Screening crystals of space group R-3 that contain oxygen for a given value of volume per atom

Which of 11 crystals of space group R-3 that contain oxygen has a volume per atom of 12.072 Å³, within 0.200 Å³? The volume per atom is calculated with SevenNet-0+D3(BJ) in SevenNet 0.13.0, one candidate at a time. The table below gives the known mean atomic mass of each candidate.

```
candidate,mean atomic mass (u)
InBiO3,74.4
Li8GeO6,14.9
Li8SnO6,18.0
La2AlGaO6,47.1
Sc4Zr3O12,34.0
La2ScInO6,53.4
La2YAlO6,49.0
Li8PbO6,23.9
MgTiBi2O6,58.6
ScGaIn2O6,44.0
KTaO3,53.6
```

The search is guided by earlier results for crystals of space group R-3 that contain oxygen, in which those with a higher mean atomic mass mostly also have a larger volume per atom.

For the first candidate, KTaO3, the calculated volume per atom is 15.273 Å³. The result is too high. Turning to a lower mean atomic mass, the next candidate is Sc4Zr3O12 (34.0 u), which gives 12.181 Å³. The search ends here, as this crystal is the one that was looked for.